The target is a minimum direct gap of 4.587 eV ± 0.020 eV for Al2GaInO6 (R3). The strain along [1-100] under uniaxial stress is varied and each setting is evaluated with HSE06@PBE in GPAW 26.7.0. All structures had been relaxed with PBE prior to these calculations. Calculations are available only at the following settings: 0, +1.5, +3 and +4.5 %.

The first run, at 0 %, gives 4.771 eV. With the first result, obtained at the end of the range, exceeding the target, the remaining candidates all lie on one side. +3 % follows and yields 4.578 eV. This lies within the tolerance, and the search ends.